Al2GaIn2P5 (Cm): the biaxial strain in the (010) plane required for a given mean nearest-neighbour distance

For Al2GaIn2P5 (Cm), the biaxial strain in the (010) plane was sought at which the mean nearest-neighbour distance equals 2.380 Å, within 0.002 Å. The answer was obtained from PET-OMat-S calculations in UPET. No runs can be made at settings other than -3, -2, -1 and 0 %.

The search was started at 0 %, where 2.418 Å was obtained. The run so far gave a value that is too high, and stretching a crystal usually moves its atoms apart. This points towards -1 %, which was run next and gave 2.405 Å. A linear estimate from the last two runs puts the target at about -2.9 %, so the nearest setting available, -3 %, was used next. It gave 2.380 Å. This lies within the tolerance, and the search was stopped after three runs.